The question is which of 11 crystals of space group P-1 that contain oxygen has a transverse speed of sound of 2.911 km/s, within 0.050 km/s. The transverse speed of sound is calculated with PET-OMat-S in UPET, one candidate at a time. Earlier calculations provide the volume per atom of all candidates, as summarized below.

```
candidate     volume per atom (Å³)
HfTi2VO8                    11.108
LiMn2CuO4                   12.088
Ir2WMoO8                    11.518
Li2CuMo2O8                  11.173
CaV4CuO12                   14.141
Y4Ti2MnCuO12                11.804
Hf2TiVO8                    11.588
WMoO6                       14.031
CrCoPt2O4                   11.090
MgMnW2O8                    11.822
Ta2NiO6                     12.917
```

The choice is guided by earlier results for crystals of space group P-1 that contain oxygen: in these, a larger volume per atom mostly comes with a lower transverse speed of sound.

1. The search opens with Hf2TiVO8, at 3.810 km/s.
2. A value that is too high calls for a larger volume per atom, so Ta2NiO6, whose volume per atom is 12.917 Å³, is calculated next, giving 2.498 km/s.
3. This is too low, so a crystal with a smaller volume per atom is next: LiMn2CuO4, with 12.088 Å³. It gives 2.919 km/s.

This is the crystal that matches 2.911 km/s, found after three runs.